## Tuning of the band gap of Al2In2AsP3 (R3m) by biaxial strain in the (0001) plane

At which biaxial strain in the (0001) plane does the band gap of Al2In2AsP3 (R3m) come to 1.48 eV, within 0.02 eV? This is answered by RPBE calculations carried out in SIESTA. The crystal structures were relaxed with PBE before these calculations. Runs are restricted to -3.6, -2.4, -1.2 and 0 %, and no other settings can be used.

A first run is made at -3.6 %, giving 1.10 eV. A result below the target was obtained at the very first setting, which lay at one end of the range. Only one direction was therefore left open, and -2.4 % was run next, giving 1.26 eV.

The linear estimate based on the last two runs is -0.7 %. Taking the nearest available setting, -1.2 %, yields 1.40 eV. Linear estimation from the last two runs gives about -0.5 %. The run is made at 0 %, the closest available, with the result 1.49 eV. Since the target is reached within the tolerance, the search is complete.